**The lattice parameter a of Ta5NbN3 (Cm) as the share of N replaced by C is varied**

The aim was a lattice parameter a of 5.370 Å for Ta5NbN3 (Cm), within 0.003 Å, by varying the share of N replaced by C. Calculations used MACE-MPA-0 in MACE. Only 0, 33.3, 66.7 and 100 % are available as settings for the runs.

A first calculation at 100 % yields 5.426 Å. The result of the first run was too high. That run used a setting at the end of the range, so only one side was left to search. With 33.3 %, the value was 5.370 Å. The search stops here, since the result matches 5.370 Å within the tolerance.